Of 11 crystals that contain arsenic, which reaches an estimated Vickers hardness of 4.9 GPa, within 0.1 GPa? Calculations with SevenNet-l3i5 in SevenNet 0.13.0 answer this, one candidate at a time. Earlier calculations give the mean nearest-neighbour distance for each candidate, as follows.

| candidate | mean nearest-neighbour distance (Å) |
|---|---|
| Ga7As5N2 (R3m) | 2.252 |
| AlGa4AsP4 (R3m) | 2.387 |
| GaInAsN (P3m1) | 2.164 |
| Al8As7P (P3m1) | 2.447 |
| In6As4PN (Pmm2) | 2.487 |
| AlGa3In2Sb3As3 (P1) | 2.592 |
| BAs (zinc blende) | 2.087 |
| Ga4In4As3P5 (Cm) | 2.467 |
| Al4In4SbAs3P4 (Cm) | 2.477 |
| In4AsP3 (P-43m) | 2.598 |
| Ga2In3Sb3As2 (Cm) | 2.650 |

Within crystals that contain arsenic, earlier results show mean nearest-neighbour distance and estimated Vickers hardness mostly moving in opposite directions, a larger mean nearest-neighbour distance with a lower estimated Vickers hardness. This guides the search.

First candidate: AlGa3In2Sb3As3. Its estimated Vickers hardness comes out as 3.1 GPa.

The value falls short of the target, so the next candidate has a smaller mean nearest-neighbour distance. AlGa4AsP4, at 2.387 Å, gives 5.7 GPa.

Drawing a straight line through the two most recent results points to a mean nearest-neighbour distance of roughly 2.450 Å. Among the candidates left, Al8As7P lies closest, at 2.447 Å, and its calculation returned 4.8 GPa.

This meets the target within the tolerance, so the search ends here with this crystal.